Here, 12 crystals of space group P4/mmm are candidates for an effective electron mass of 0.524 mₑ, with a tolerance of 0.020 mₑ. Their effective electron masses are calculated singly with PBE, run in the unnamed plane-wave code, until one fits.

Earlier calculations provide the band gap of each candidate, as listed below.

```
candidate    band gap (eV)
TaInGe2O6             0.77
HfTi2Pb3O9            1.67
LaYAl2O6              3.14
ZrTi2Pb3O9            1.66
NaCa2Nb3O10           1.66
ZrSnPb2O6             2.24
LiGe2BiO6             0.54
Mg2ZrHfO6             0.70
BaSrTi2O6             1.81
LaYSc2O6              2.57
SrZnSn2O6             0.35
SrCaHf2O6             3.73
```

The choice of candidates is guided by a trend seen in earlier results for crystals of space group P4/mmm, in which a larger band gap is mostly accompanied by a larger effective electron mass.

The search starts with ZrSnPb2O6, which gives 0.302 mₑ. The result falls short of the target, and the search turns to a larger band gap. The choice is LaYAl2O6, at 3.14 eV, which yields 0.530 mₑ. This is the crystal the search was meant to find, and it took two runs to reach it.